Picking out a crystal of wanted electron affinity from sheets that contain selenium

Target: an electron affinity of 4.1 eV, within 0.1 eV, from a pool of 11 sheets that contain selenium. Each run covers one candidate, using r2SCAN+D3(BJ) in VASP.

For each candidate, the mean nearest-neighbour distance from earlier calculations is as follows.

```
candidate                    form  mean nearest-neighbour distance (Å)
HfTeSe       parallel, Se over Se                                2.736
NbSeSBr2             single layer                                2.460
Hf4TiSe10                2 layers                                2.628
BiSb3Te2Se4          single layer                                2.813
Bi2Se3                   3 layers                                2.896
WSe2                     2 layers                                2.531
W2SeS3                   2 layers                                2.424
MoSe2                    3 layers                                2.535
Ga2SeS               single layer                                2.393
BiSb3Se6             single layer                                2.783
Bi2Sb2Te5Se              3 layers                                3.020
```

Among sheets that contain selenium, a larger mean nearest-neighbour distance has mostly gone with a larger electron affinity in earlier results, and the search uses this as a guide.

Starting from BiSb3Se6, the calculated electron affinity is 4.8 eV.

The value lies above the target. Next is MoSe2, whose mean nearest-neighbour distance of 2.535 Å is smaller, and it gives 4.1 eV.

That matches the target of 4.1 eV, and the search among crystals stops here.